We want to find the biaxial strain in the (001) plane at which GaAgSeS (I2_12_12_1) has a volume per atom of 23.06 Å³, within 0.02 Å³. The runs are done with r2SCAN in VASP 6.6.1. Keep in mind that calculations are available only at -3, -2, -1 and 0 %, so the answer has to be one of these settings.

At -1 %, the first calculation yields 22.93 Å³.

So far the result is too low. Recall that stretching a crystal usually gives it more volume. Following that, we try 0 % next and obtain 23.06 Å³.

This meets the target of 23.06 Å³ within the tolerance, so no further runs are needed.